We want the pressure at which ZnS (R3m) has a minimum direct gap of 2.70 eV, to within 0.03 eV, and we find it with PBE+D3(BJ) calculations in CP2K. Runs are possible at 0, 3, 6 and 12 GPa, and at no other settings.

At 0 GPa, the first calculation comes out at 2.15 eV. The opening run sat at one end of the range of settings, and its value was too low. With only one direction left to explore, we move to 3 GPa, which produces 2.31 eV. A linear estimate from the last two runs points to about 10.3 GPa. The nearest setting we can use is 12 GPa, and it gives 2.70 eV. That is within the tolerance, so the search ends here after three runs.

The following table gathers the runs from start to finish, in the order they were made.

```
pressure (GPa)  minimum direct gap (eV)
0                                  2.15
3                                  2.31
12                                 2.70
```